The question here was which of the 12 indium-doped crystals reaches a substitution energy of 4.5 eV to within 0.2 eV. I used SevenNet-l3i5+D3(BJ) in SevenNet and calculated the candidates one after the other. I started from earlier calculations of the change in volume per atom, which I collected for all candidates in this table:

| candidate | crystal structure | defect | change in volume (%) |
|---|---|---|---|
| Al2Ru | Fddd | In-doped, cell of 48 atoms | 1.13 |
| Cd3Hg3Te4Se2 | P3m1 | In-doped, cell of 36 atoms | 0.39 |
| GeSnO4 | P-42_1m | In-doped, cell of 24 atoms | 1.01 |
| Si2GeSnO8 | Cmmm | In-doped, cell of 48 atoms | 2.48 |
| CdCu2SiSe4 | I-4 | In-doped, cell of 32 atoms | 0.21 |
| ZrHfGe2O8 | I-4m2 | In-doped, cell of 36 atoms | 2.84 |
| Hf2TeSeS2 | Pm | In-doped, cell of 24 atoms | 0.71 |
| ZrHfO4 | P-4m2 | In-doped, cell of 24 atoms | 0.80 |
| Si3Ge2SnN8 | C2 | In-doped, cell of 28 atoms | 4.88 |
| La2MgGeO6 | R-3 | In-doped, cell of 40 atoms | 3.59 |
| Sb2AsS2 | C2/m | In-doped, cell of 30 atoms | -0.64 |
| GaAs | zinc blende | In-doped, cell of 54 atoms | 0.86 |

Earlier results for indium-doped crystals show that those with a larger change in volume per atom mostly have a higher substitution energy. I used this to guide my choice.

I began the search with In-doped ZrHfGe2O8 and obtained 3.8 eV.

Since the result was below the target, I moved to a larger change in volume per atom and tried In-doped La2MgGeO6 (3.59 %), which gave 2.8 eV.

The result for In-doped La2MgGeO6 moved away from the target, against the rule of thumb, so the change in volume per atom is clearly not all that matters. I continued the search anyway. Since the result was below the target, I moved to a larger change in volume per atom and tried In-doped Si3Ge2SnN8 (4.88 %), which gave 4.5 eV.

I took this crystal as the answer, having made three runs.